We have 13 crystals of three elements and want one whose maximum zone-centre phonon frequency without LO shift is 238 cm⁻¹, give or take 20 cm⁻¹. We calculate the maximum zone-centre phonon frequency without LO shift for one candidate after another with SevenNet-l3i5 in SevenNet. The mean atomic mass is known for each crystal, and we list it below:

<table>
<tr><th>candidate</th><th>mean atomic mass (u)</th></tr>
<tr><td>TiCo4Mo (P-6m2)</td><td>63.3</td></tr>
<tr><td>NaZnO4 (P2/m)</td><td>25.4</td></tr>
<tr><td>CoAgBi4 (P2_1/c)</td><td>167.1</td></tr>
<tr><td>TaV2C3 (P-6m2)</td><td>53.1</td></tr>
<tr><td>CdPbSe2 (R3m)</td><td>119.4</td></tr>
<tr><td>HfVO4 (P-42_1m)</td><td>48.9</td></tr>
<tr><td>CsBrF6 (R-3)</td><td>40.9</td></tr>
<tr><td>Hf2Sn3O10 (R-3m)</td><td>58.2</td></tr>
<tr><td>In8CdPt (C222)</td><td>122.6</td></tr>
<tr><td>MnZnO2 (P3m1)</td><td>38.1</td></tr>
<tr><td>TiPdGe (P4/nmm)</td><td>75.6</td></tr>
<tr><td>Mn2FeSn (Ama2)</td><td>71.1</td></tr>
<tr><td>MgGeO2 (R-3m)</td><td>32.2</td></tr>
</table>

Here the mean atomic mass helps us. For crystals of three elements, earlier results show that a higher mean atomic mass mostly means a lower maximum zone-centre phonon frequency without LO shift, so we pick candidates accordingly.

We start with CoAgBi4, and its maximum zone-centre phonon frequency without LO shift comes out at 203 cm⁻¹.

That is too low, so we pick a crystal with a lower mean atomic mass: In8CdPt, at 122.6 u, which gives 128 cm⁻¹.

With In8CdPt, we move further from the target instead of closer. So mean atomic mass doesn't decide everything, and we go on. Since we're below the target, we try CdPbSe2, with its lower mean atomic mass of 119.4 u. It gives 160 cm⁻¹.

Too low. We move to a lower mean atomic mass and take TiPdGe, whose mean atomic mass is 75.6 u. It gives 249 cm⁻¹.

This crystal meets 238 cm⁻¹, and we need to look no further.